Among 10 sheets that contain selenium, we look for an electron affinity of 4.616 eV, within 0.050 eV. Calculations with PBE+D3(BJ) in SIESTA 5.4.2 test the candidates one after another.

From earlier calculations, we already have the mean nearest-neighbour distance for each candidate:

```
candidate          form  mean nearest-neighbour distance (Å)
Ga2SeS         4 layers                                2.431
SnSe2          2 layers                                2.759
GaInSe2        2 layers                                2.534
SnSeS      single layer                                2.658
GaSe           3 layers                                2.482
ZnBi2Se4   single layer                                2.796
Sb2Te2Se       3 layers                                3.009
InSe           3 layers                                2.681
Al2SeS     single layer                                2.401
BiSbSe3    single layer                                2.888
```

A rule from earlier results applies to sheets that contain selenium. Those with a larger mean nearest-neighbour distance mostly have a larger electron affinity. So the mean nearest-neighbour distance guides the choice. The search begins with GaSe. It gives 4.092 eV. The value is below the target. Next is InSe, with a larger mean nearest-neighbour distance of 2.681 Å. It gives 4.616 eV. The result matches 4.616 eV within the tolerance. The search among the crystals stops here.